Calculations with PBEsol in Quantum ESPRESSO 7.5 are used to search 16 films that contain zinc. The target is an electron affinity of 3.683 eV, with a tolerance of 0.080 eV. One candidate is calculated at a time.

We begin with known results. Earlier calculations provide the mean nearest-neighbour distance of each candidate, as listed below.

```json
[
  {"candidate": "TiZnO3(11-20)", "crystal structure": "R-3", "film": "7.6 Å", "mean nearest-neighbour distance (Å)": 1.88},
  {"candidate": "MgZn2P2(11-20)", "crystal structure": "P-3m1", "film": "7.8 Å", "mean nearest-neighbour distance (Å)": 2.42},
  {"candidate": "Zn2SeS(10-10)", "crystal structure": "P6_3mc", "film": "10.1 Å", "mean nearest-neighbour distance (Å)": 2.30},
  {"candidate": "Zn3CdO4(010)", "crystal structure": "Cm", "film": "8.3 Å", "mean nearest-neighbour distance (Å)": 1.95},
  {"candidate": "BaZnO2(10-10)", "crystal structure": "P3_121", "film": "17.0 Å", "mean nearest-neighbour distance (Å)": 2.08},
  {"candidate": "Zn2Cd2TeSe3(010)", "crystal structure": "Cm", "film": "4.2 Å", "mean nearest-neighbour distance (Å)": 2.45},
  {"candidate": "ZnTe(10-10)", "crystal structure": "wurtzite", "film": "3.7 Å", "mean nearest-neighbour distance (Å)": 2.57},
  {"candidate": "NaZnSb(100)", "crystal structure": "P4/nmm", "film": "4.4 Å", "mean nearest-neighbour distance (Å)": 2.75},
  {"candidate": "CaZnF4(010)", "crystal structure": "Cmmm", "film": "3.5 Å", "mean nearest-neighbour distance (Å)": 2.09},
  {"candidate": "ZnSnP2(110)", "crystal structure": "I-42d", "film": "4.0 Å", "mean nearest-neighbour distance (Å)": 2.35},
  {"candidate": "LiZnPS4(100)", "crystal structure": "I-4", "film": "11.4 Å", "mean nearest-neighbour distance (Å)": 2.12},
  {"candidate": "MgZnO2(11-20)", "crystal structure": "R-3m", "film": "4.5 Å", "mean nearest-neighbour distance (Å)": 2.01},
  {"candidate": "ZnGaTlO4(11-20)", "crystal structure": "R3m", "film": "5.1 Å", "mean nearest-neighbour distance (Å)": 1.94},
  {"candidate": "MgZn2Cd2Te5(010)", "crystal structure": "Imm2", "film": "4.5 Å", "mean nearest-neighbour distance (Å)": 2.64},
  {"candidate": "Zn4HgS5(11-20)", "crystal structure": "R3m", "film": "5.8 Å", "mean nearest-neighbour distance (Å)": 2.29},
  {"candidate": "ZnSn2O3(100)", "crystal structure": "C2/m", "film": "4.4 Å", "mean nearest-neighbour distance (Å)": 2.01}
]
```

Earlier results suggest a rule that holds for films that contain zinc. Where the mean nearest-neighbour distance is larger, the electron affinity is mostly smaller. We follow this rule in choosing candidates. The search starts with Zn3CdO4(010), which gives 4.942 eV. Too high. We move to a larger mean nearest-neighbour distance and select MgZn2P2(11-20), with 2.42 Å. There the value is 3.739 eV. With this result the target is met. The search ends here.